# Finding the pressure at which TiPtGe (half-Heusler) reaches a wanted bulk modulus

I search for the pressure at which the bulk modulus of TiPtGe (half-Heusler) comes to 215.51 GPa, accepting a deviation of 3.00 GPa. Each run is a PET-OMAD-S calculation in UPET. The settings available to me are 0, 3, 6 and 12 GPa, and nothing in between.

I start at 0 GPa, which gives 155.34 GPa. Starting from the extreme setting gave a value that is too low, so I move inward to 3 GPa. The result is 171.54 GPa. From the last two points, a straight line gives roughly 11.1 GPa. The closest setting I can use is 12 GPa, and it gives 216.02 GPa. This satisfies the tolerance, so no further run is needed.

The following table gathers the runs in sequence, from the first to the last.

| pressure (GPa) | bulk modulus (GPa) |
|---|---|
| 0 | 155.34 |
| 3 | 171.54 |
| 12 | 216.02 |